At what biaxial strain in the (001) plane does the minimum direct gap of WMo3O12 (Pm) come to 2.394 eV, to within 0.009 eV? I looked for it with LDA, run in SIESTA. The crystal structures had been relaxed beforehand with rVV10, a different method from the one used here. The settings available to me are 0, +0.5, +1 and +1.5 %, and nothing in between.

I started at 0 %. That gives 2.214 eV. My first run sat at the very end of the available settings. Its value came out too low. So the search can only move in one direction. I ran +0.5 % next. The result is 2.283 eV.

A linear estimate through the last two runs points to about +1.30 %. +1.5 % is the nearest setting available, and it gives 2.400 eV. That is within the tolerance, so the search stops here.